A wanted Fermi velocity within a set of crystals that contain zirconium

The task is to find, among 8 crystals that contain zirconium, one whose Fermi velocity is 2.974 ×10⁵ m/s to within 0.200 ×10⁵ m/s. Each candidate is calculated in turn with PW91 in VASP. Keep in mind that the structures were not relaxed with the same method: the relaxation was done with PBE. We do know one thing in advance: the mean atomic mass of each candidate, listed below.

| candidate | mean atomic mass (u) |
|---|---|
| ZrN (rock salt) | 53 |
| ZrNb2 (Fmmm) | 92 |
| ZrNbSiC (R3m) | 56 |
| ZrTiH2 (Pmmm) | 35 |
| ZrNbCN (Pmm2) | 53 |
| ZrTaC2 (P4/mmm) | 74 |
| ZrNbSiGe (R3m) | 71 |
| ZrNbSiB (R3m) | 56 |

We can use what is known about crystals that contain zirconium. In earlier results, those with a higher mean atomic mass mostly had a higher Fermi velocity, and we choose the next candidate accordingly.

We start with ZrNbSiC. Its Fermi velocity is 3.427 ×10⁵ m/s. Since we are above the target, we move to a lower mean atomic mass. The candidate is ZrN (53 u), and it gives 10.056 ×10⁵ m/s. The result for ZrN moved away from the target, against the rule of thumb. So mean atomic mass is not all that counts, and we carry on with the search. To bring the result down, we pick a crystal with a lower mean atomic mass, namely ZrTiH2 at 35 u. The calculation gives 2.783 ×10⁵ m/s. This crystal is the one we were looking for, since its result lies within the tolerance of the target.